# Selecting among crystals of three elements by effective hole mass

Among 12 crystals of three elements, the task is to find one with an effective hole mass of 1.441 mₑ, within 0.090 mₑ. The effective hole mass is calculated with r2SCAN+D3(BJ)-ATM in the unnamed code, one candidate at a time.

Previous calculations provide the band gap for all candidates, summarised here.

```
candidate  structure  band gap (eV)
MgSiO3          C2/m           5.53
Al3AsP2         P3m1           1.69
SrMgO2        P4/mmm           2.62
ZrSn3S8         R-3m           0.97
TiSiC2           R3m           1.55
MgCdO2         I-42d           1.69
HfSnO4          Pmma           3.57
Te2H16C11        P-1           0.54
GaIn5N6         P31m           0.32
Sn4Se5S3          Cm           1.07
LuGaO3          R-3c           4.71
Mg3CdSe4       P-43m           2.67
```

In earlier results for crystals of three elements, the band gap and the effective hole mass mostly rise together, so that a larger band gap tends to mean a larger effective hole mass. The candidates are picked with this in mind.

1. The search begins with MgSiO3. Its effective hole mass is 2.544 mₑ.
2. That is too high. A candidate with a smaller band gap is needed, so HfSnO4 (3.57 eV) comes next and gives 4.014 mₑ.
3. With HfSnO4, the value moved away from the target despite the rule of thumb, so the band gap is not the whole story. The search carries on from here. Since the value is too high, the next choice is GaIn5N6, with a smaller band gap of 0.32 eV. The result is 0.134 mₑ.
4. From the last two results, a straight line reaches the target at a band gap of roughly 1.41 eV. The remaining candidate closest to this is TiSiC2, at 1.55 eV, and it gives 1.359 mₑ.

With this result, the search for a crystal near 1.441 mₑ is complete.